Search over biaxial strain in the (001) plane for a target volume per atom in WSiGe (I4mm)

We asked at which biaxial strain in the (001) plane the volume per atom of WSiGe (I4mm) reaches 14.14 Å³, to within 0.02 Å³, and answered this with PET-OMAD-S calculations in UPET. Only the settings 0, +0.5, +1 and +1.5 % are accessible in these calculations.

The first run, at +0.5 %, gives 14.25 Å³.

Our value is too high. We know that stretching a crystal usually gives it more volume, so the next setting to try is 0 %, and it yields 14.14 Å³.

That result lies within the tolerance, so the search stops after two runs.